At what pressure does the band gap of H15C14SO (P-1) come to 0.508 eV within 0.010 eV? I determined this with LDA calculations in VASP 6.6.1. The geometries come from an earlier relaxation with r2SCAN+D3(BJ). The available runs cover 0, 1, 2 and 4 GPa and nothing in between.

My first calculation is at 0 GPa. It gives 0.605 eV. My first run used a setting at one end of the available range, and the value came out too high. That left only the settings on one side. I ran 1 GPa next, and it gave 0.501 eV. This result meets the target within the tolerance, and two runs were enough. An interpolation between the runs puts exactly 0.508 eV at about 0.93 GPa.